Search over strain along [001] under uniaxial stress for MgGeO3 (Pnma). Target transverse strain: -0.4 % within 0.1 %. Each run is a rigid-ion Morse calculation in LAMMPS. The available settings are -3, -1.5, +1.5 and +3 %. No others can be run.

At -3 %, the first calculation gives 0.8 %. A crystal that is stretched in one direction usually shrinks across it. The value so far is too high. So -1.5 % is tried next. It gives 0.4 %. A straight line through the last two runs reaches the target at about +1.5 %. The nearest available setting is +1.5 %. It gives -0.4 %. The target was -0.4 %. This result is within the tolerance. No further runs are needed.